The task is to find the biaxial strain in the (001) plane that brings the minimum direct gap of Zr3HfO8 (P-4m2) to 3.825 eV, within 0.010 eV. Each run uses PW91 in SIESTA. Runs are possible at -0.8, 0, +0.8 and +1.6 % only.

The search begins at 0 %, which yields 4.006 eV. That exceeds the target. To learn which way to go, a second run at +0.8 % follows and returns 3.947 eV.

The last step moved the right way but not far enough, so the next run goes further, to +1.6 %. It gives 3.828 eV. This meets the target of 3.825 eV within the tolerance, so no further run follows.

The table below lists every run described above, in the order of execution.

| strain (%) | minimum direct gap (eV) |
|---|---|
| 0 | 4.006 |
| 0.8 | 3.947 |
| 1.6 | 3.828 |